### Density of AlGa7P8 (P-4m2) as a function of biaxial strain in the (001) plane

Which biaxial strain in the (001) plane gives AlGa7P8 (P-4m2) a density of 3.75 g/cm³, within 0.01 g/cm³? Runs with MACE-MPA-0 in MACE settle it. The search is limited to -2.4, -1.2, 0, +1.2 and +2.4 %, as runs at other settings are not possible.

The search starts at 0 %, with a result of 3.79 g/cm³. The value so far is too high. Since stretching a crystal usually lowers its density, the next setting is +2.4 %. It gives 3.71 g/cm³. A straight line through the two latest runs points to about +1.2 %. The run at +1.2 %, closest to it, gives 3.75 g/cm³. Close enough to the target. Search finished after three runs.